ScGaIn2O6 (P-6m2): pressure required for a target density

The density of ScGaIn2O6 (P-6m2) is to be brought to 5.992 g/cm³ (tolerance 0.010 g/cm³) by varying the pressure. Each run uses PBE in VASP 6.6.1. Runs can be set up at 0, 2, 4, 6 and 8 GPa. Intermediate settings are not possible.

Initial setting 2 GPa. Result: 5.859 g/cm³. The value is too low. Pressure raises the density, so the search moves to 4 GPa, which gives 5.928 g/cm³. A straight line through the last two runs reaches the target at about 5.9 GPa. Nearest available setting 6 GPa: 5.994 g/cm³. That meets the target 5.992 g/cm³ within tolerance. Search stopped after three runs.

Runs, in chronological order:

\begin{tabular}{lr}
\hline
pressure (GPa) & density (g/cm³) \\
\hline
2 & 5.859 \\
4 & 5.928 \\
6 & 5.994 \\
\hline
\end{tabular}